**Finding the pressure that gives Sn (I4_1/amd) the wanted lattice parameter a**

This entry searches for the pressure at which the lattice parameter a of Sn (I4_1/amd) is 5.753 Å, allowing 0.010 Å. PET-MAD-S 1.6 calculations in UPET 0.3.1 supply the values. Runs are possible only at the following settings: 0, 2, 4, 6 and 8 GPa.

Starting at 0 GPa, the calculation gives 5.877 Å. The value so far is too high. Since pressure usually shortens the lattice parameters, the next run moves to 4 GPa, which gives 5.749 Å. With this result inside the tolerance, the search is complete after two runs.